The aim is to find the share of In replaced by Ga for which InAs (zinc blende) has a Debye temperature of 317 K, with a tolerance of 4 K. Each run is a calculation with PET-OMat-S in UPET. Keep in mind that runs exist for 0, 25, 50, 75 and 100 % only.

At 50 %, the first run gives 262 K. Too low. Since one point says nothing about the direction, we make a second run at 100 %, which gives 316 K. That is close enough to the target of 317 K, and the search ends after two runs.